The task is to find the pressure at which Ba2SnO4 (I4/mmm) has a band gap of 2.802 eV, to within 0.010 eV, using calculations with LDA in FLEUR MaX-R8.1. All calculations start from structures that were relaxed with PBEsol in a previous step. The calculations in this exercise can only be run at the following settings: 0, 1.5, 3 and 4.5 GPa.

Our first run is at 0 GPa, and it comes out at 2.710 eV.

Run one took an extreme setting and fell short. Settings on one side are all that is left. Trying 1.5 GPa gives 2.800 eV. Since the value now falls within the tolerance, no further runs are needed, and the search finishes after two runs.